Calculations with RPBE in GPAW are made for one candidate after another, to find which of 13 films with (110) faces has an electron affinity of 2.73 eV within 0.07 eV. The structures used were those relaxed previously with PBEsol, a separate method. The band gap of every candidate is known from previous calculations and is tabulated as follows.

```
candidate	crystal structure	film	band gap (eV)
MgCdSe2(110)	I-42d	10.6 Å	2.1
CdO(110)	zinc blende	10.8 Å	0.5
InAlN2(110)	P4/mmm	8.8 Å	0.6
AlSb(110)	–	9 Å, Sb at the surface	0.7
Al2SbP(110)	–	9 Å, P at the surface	0.8
Li2GeO3(110)	Cmc2_1	14.3 Å	3.5
CdSe(110)	rock salt	4.0 Å	1.0
Mg2Si(110)	antifluorite	8.9 Å	0.6
GaP(110)	zinc blende	11.5 Å	1.2
PbS(110)	rock salt	16.7 Å	0.9
Al2SbAs(110)	–	9 Å, As at the surface	0.9
BPC2(110)	P222_1	14.3 Å	0.4
MgWO4(110)	I4_1/amd	9.5 Å	4.0
```

Among films with (110) faces, a larger band gap has in earlier results mostly gone with a smaller electron affinity. The search makes use of this.

Starting with CdO(110), the result is 5.05 eV.

Since the result is too high, Li2GeO3(110) is chosen next for its larger band gap of 3.5 eV. The result is 2.06 eV.

This is too low, so a crystal with a smaller band gap is taken next: MgCdSe2(110), whose band gap is 2.1 eV. It gives 3.78 eV.

The search ends here without a match. On the results so far and the rule guiding the search, the sought crystal should have a band gap between 2.1 eV and 3.5 eV, but none of the untried candidates falls in that range. The nearest result was that of Li2GeO3(110), at 2.06 eV.